The aim was to find the biaxial strain in the (0001) plane at which the volume per atom of In2Se3 (R-3c) reached 25.535 Å³, within 0.040 Å³. This was answered with PET-MAD-S 1.6 calculations in UPET 0.3.1. Only the settings -1.6, -0.8, 0, +0.8 and +1.6 % were available for the runs.

At 0 %, the first run gave 25.765 Å³.

The next setting, -0.8 %, was chosen on the side indicated by the fact that stretching a crystal usually gives it more volume, as the value so far was too high. It gave 25.543 Å³.

The value lay within the tolerance, which ended the search.